Looking for the biaxial strain in the (001) plane that gives Si7C (Cm) the wanted density

Goal for Si7C (Cm): find the biaxial strain in the (001) plane at which its density reaches 2.555 g/cm³, within 0.005 g/cm³. We calculate this with PBEsol in the unnamed plane-wave code. The available settings are limited to -1.5, -0.75, 0, +0.75 and +1.5 %, and the answer must be sought among these.

Starting point 0 %, result 2.521 g/cm³. With the value too low and knowing that stretching a crystal usually lowers its density, we step over to -1.5 %. That run gives 2.570 g/cm³. Drawing a straight line through the last two points puts the target near -1.04 %. So next is -0.75 %: 2.545 g/cm³. The target of 2.555 g/cm³ falls between the results for -1.5 % and -0.75 %, two neighbouring settings, but neither is within the tolerance. The closest is -0.75 %, at 2.545 g/cm³. A straight line between the two results reaches 2.555 g/cm³ at about -1.05 %.